Screening crystals of space group R3m for a target elastic constant C44

Among 9 crystals of space group R3m, the aim is to find a crystal with an elastic constant C44 of 19 GPa, within 1 GPa. Each candidate is calculated in turn, using PET-OMAD-S in UPET 0.3.1. As a starting point, the workflow draws on earlier calculations of the mean nearest-neighbour distance, listed here for every candidate.

| candidate | mean nearest-neighbour distance (Å) |
|---|---|
| Ga7P3N4 | 2.0598 |
| HfNbSiC | 2.3381 |
| GaAl3As4 | 2.4564 |
| ZnInAsTe | 2.5340 |
| Si3Ge5Sn2 | 2.4413 |
| Ga3In2As4P | 2.4593 |
| Si3Ge11 | 2.4186 |
| Si5Ge4Sn | 2.4070 |
| In4BSb4As | 2.6044 |

The choice is guided by earlier results for crystals of space group R3m, where the elastic constant C44 is mostly lower when the mean nearest-neighbour distance is larger. Starting the search, GaAl3As4 is calculated first and gives 32 GPa. This is too high, so the next candidate should have a larger mean nearest-neighbour distance. The choice is In4BSb4As, whose mean nearest-neighbour distance is 2.6044 Å, and it gives 19 GPa. Since the result lies within the tolerance around the target of 19 GPa, this crystal is the one sought, and the search is complete.